### Crystals of space group P6_3/mmc: selection of a crystal with a given band gap

For 8 crystals of space group P6_3/mmc, the task is to find one whose band gap equals 2.431 eV within 0.020 eV, by calculating the band gap of single candidates in PySCF with PBE0. These calculations start from structures relaxed with a different method, PBE+D3(BJ).

For guidance, the mean atomic mass of every candidate, known in advance, is tabulated below.

```
candidate  mean atomic mass (u)
WSe2                        114
InS                          73
InSe                         97
MoS2                         53
CuBr                         72
WS2                          83
InTe                        121
MoSe2                        85
```

The choice of candidates is guided by earlier results for crystals of space group P6_3/mmc, in which a higher mean atomic mass mostly goes with a smaller band gap.

A first calculation for WSe2 gave a band gap of 2.022 eV. As the last result is too low, MoSe2, with a lower mean atomic mass (85 u), was calculated next and gave 1.913 eV. The result for MoSe2 moved away from the target, contrary to the rule of thumb, so the mean atomic mass is evidently not the only factor. The search continues. Being below the target, the result points to a lower mean atomic mass. For CuBr (mean atomic mass 72 u), the calculation gave 2.437 eV. The result lies within the tolerance, and the crystal is taken as the one that was looked for.